Calculations with MACE-MPA-0 in MACE, done one candidate at a time, were used to find which of 10 crystals of space group I-4m2 that contain boron has an elastic constant C44 of 84.15 GPa, within 7.00 GPa.

Earlier calculations give the following formation energies for the candidates:

```
candidate  formation energy (eV/atom)
FeCoB2                         -0.360
ErCoAgB2                       -0.101
ScBS3                          -0.941
MnMoB2                         -0.455
AlB2N3                         -1.030
CrMoB2                         -0.480
GaB2PN2                        -0.333
ErCoCuB2                       -0.350
ErCoAuB2                       -0.271
FePdB2                         -0.077
```

For crystals of space group I-4m2 that contain boron, previous results show a trend: higher formation energy, mostly lower elastic constant C44. The choice of candidates follows it. The first run, for MnMoB2, gives 205.69 GPa. The result is too high. FePdB2, whose formation energy is -0.077 eV/atom and so higher, gives 85.38 GPa. This crystal meets the target within the tolerance. Total: two runs.